Searching crystals that contain magnesium for a wanted formation energy

We looked for a crystal among 10 crystals that contain magnesium whose formation energy is −1.289 eV/atom, with a tolerance of 0.080 eV/atom. Each candidate was calculated in turn with PBE in Quantum ESPRESSO.

From earlier calculations we already know the volume per atom for every candidate. These values are shown here:

```
candidate  structure  volume per atom (Å³)
MgIn2SiO6      P-6m2                11.752
MgCd3O4        Pm-3m                12.901
MgTiAl2N4      P-6m2                11.079
MgCu2         I4/mmm                14.277
RbMgScN2       P-4m2                20.501
Mg2ZrSnO6     P4/mmm                13.457
MgCuAs        P4/nmm                16.915
LiMg6GaO8     P4/mmm                 9.536
MgZnO2          C2/m                 9.889
LiMg         WC type                21.278
```

Among crystals that contain magnesium, earlier results show that a higher formation energy is mostly found where the volume per atom is larger. This guided our choice. The first candidate is MgCuAs, and its formation energy comes out as −0.349 eV/atom. This is too high, so next we tried a crystal with a smaller volume per atom: MgCd3O4, whose volume per atom is 12.901 Å³. It gives −1.329 eV/atom. This matches −1.289 eV/atom within the tolerance, so the search is over.